## What strain along [001] under uniaxial stress gives Au3Pd (Cu3Au type) the wanted volume per atom

Target for Au3Pd (Cu3Au type): a volume per atom of 16.308 Å³, within 0.003 Å³. I vary the strain along [001] under uniaxial stress and calculate each setting with PBEsol in VASP 6.6.1. My calculations are restricted to -3, -1.5, 0, +1.5 and +3 %, so the answer has to come from those runs.

The first setting I try is 0 %. Result: 16.340 Å³.

Stretching a crystal usually gives it more volume. With the current value too high, that points me to -1.5 %, and the run there gives 16.317 Å³.

Still short of the target in the same direction, so next is -3 %. Result: 16.302 Å³.

Neither -3 % nor -1.5 % gets within the tolerance of the target, although 16.308 Å³ lies between their results and no setting lies between them. I record -3 % as closest, at 16.302 Å³. By linear interpolation, 16.308 Å³ would be reached at about -2.4 %.